Target: mean nearest-neighbour distance of 2.469 Å (tolerance 0.030 Å). Candidates: 14 crystals of two elements. Method: PBE, Quantum ESPRESSO, one candidate per run. The following table lists the known mean atomic mass of each candidate.

```
candidate   structure  mean atomic mass (u)
ZnAu        NiAs type                   131
MgPb             R-3m                   116
SiSn3          P6_3mc                    96
PdIr           P4/mmm                   149
CoCu           P4/nmm                    61
Co2Rh       CdI2 type                    74
SrAg2            Imma                   101
TiNb             Cmmm                    70
GeC          wurtzite                    42
MnZn3      Cu3Au type                    63
Ni2Pt           P-3m1                   104
AsP4           I4/mmm                    40
Hf2S         P6_3/mmc                   130
RhRu             P2/m                   102
```

Among crystals of two elements, a higher mean atomic mass has mostly gone with a larger mean nearest-neighbour distance in earlier results, and the search uses this.

1. First calculated: MnZn3, with a mean nearest-neighbour distance of 2.691 Å.
2. Too high. Next candidate with a lower mean atomic mass: GeC (42 u), result 1.991 Å.
3. A straight line through the last two results puts the target at a mean atomic mass of about 56 u. Of the candidates left, CoCu comes nearest, at 61 u, and it gives 2.473 Å.

Search complete: this crystal meets 2.469 Å.